Finding a target minimum direct gap among crystals of four elements

Among 11 crystals of four elements, I searched for the one whose minimum direct gap is 3.1 eV, with a tolerance of 0.1 eV. I calculated the minimum direct gap for each candidate in turn using GLLB-SC in GPAW. Before these calculations, I had relaxed the crystal structures with rev-vdW-DF2. I started from the known mean atomic mass of the candidates, listed below.

| candidate | mean atomic mass (u) |
|---|---|
| GeSnSb4Te8 (C2/m) | 121 |
| MgZn2SnO4 (Cm) | 42 |
| GeBiSbTe4 (R3m) | 131 |
| PdPtSe2S2 (Pc) | 87 |
| Mo2TeSeS2 (P3m1) | 77 |
| CdMoTeO6 (P-42_1m) | 48 |
| WMoTe2Se2 (P-6m2) | 115 |
| SnBi2Sb2Te7 (P3m1) | 139 |
| Ge2BiSb3Se8 (Cm) | 97 |
| WMoTeSe3 (P3m1) | 107 |
| W2Mo2TeSe7 (Pm) | 103 |

Among crystals of four elements, a higher mean atomic mass mostly goes with a smaller minimum direct gap, according to earlier results. This helped me decide which candidate to try.

1. I began the search with Mo2TeSeS2 and obtained 0.9 eV.
2. The value was too low. I therefore picked MgZn2SnO4, with a lower mean atomic mass of 42 u, and got 3.1 eV.

I took this crystal as the answer, having made two runs.